### Finding the pressure that gives Ba2SrSi6N2O12 (P3) a set minimum direct gap

At which pressure does the minimum direct gap of Ba2SrSi6N2O12 (P3) come to 8.841 eV, within 0.020 eV? We find out with GLLB-SC in GPAW. The geometries are those relaxed with r2SCAN, not with the method used for the values. Our data set gives results at 0, 3, 6 and 12 GPa only.

At 6 GPa the calculation gives 8.677 eV. Too low. To find the direction we need a second point. At 3 GPa the result is 8.566 eV. The linear estimate from the last two runs is about 10.4 GPa. The nearest setting we can use is 12 GPa. The result is 8.842 eV. We are within the tolerance now, and the search stops after three runs.